# Crystals of four elements: search for a given effective electron mass

We searched 10 crystals of four elements for one with an effective electron mass of 0.348 mₑ (within 0.020 mₑ). Candidates were calculated one after another with LDA in GPAW 26.7.0. Before these calculations, all structures had already been relaxed with PBEsol.

Each candidate's minimum direct gap had been calculated earlier. These values are given below.

```
candidate           minimum direct gap (eV)
MgScSe2I (I-4m2)                      1.540
Cd6TeSe3S2 (P31m)                     0.597
Ba2TaBiS6 (Fm-3m)                     0.982
SrCaSn2O6 (P4/mmm)                    2.391
AlGa2As2P (Imm2)                      1.173
Al2Ga3InP6 (P-4m2)                    1.319
KAlSiO4 (P31c)                        4.389
Li5PS4Cl2 (Amm2)                      2.632
GePbSeS (Pmc2_1)                      0.875
Hf2GeSnO8 (Cmmm)                      1.867
```

For crystals of four elements, earlier results indicated that the effective electron mass is mostly larger where the minimum direct gap is larger. The choice was guided by this.

The search began with KAlSiO4. Its effective electron mass was 0.485 mₑ.

Since the result was too high, we chose Li5PS4Cl2, with a smaller minimum direct gap (2.632 eV). Its result was 1.230 mₑ.

The result of Li5PS4Cl2 moved away from the target despite its minimum direct gap, so the rule of thumb did not hold here. We continued. Since the result was too high, we chose Cd6TeSe3S2, with a smaller minimum direct gap (0.597 eV). Its result was 0.061 mₑ.

From a linear estimate through the last two results, the target lay near a minimum direct gap of 1.097 eV. Of the candidates left, AlGa2As2P came closest with 1.173 eV. It gave 0.075 mₑ.

Too low. The next candidate, Hf2GeSnO8, had a larger minimum direct gap of 1.867 eV and came out at 0.340 mₑ.

The result was within the tolerance, and the search ended with this crystal.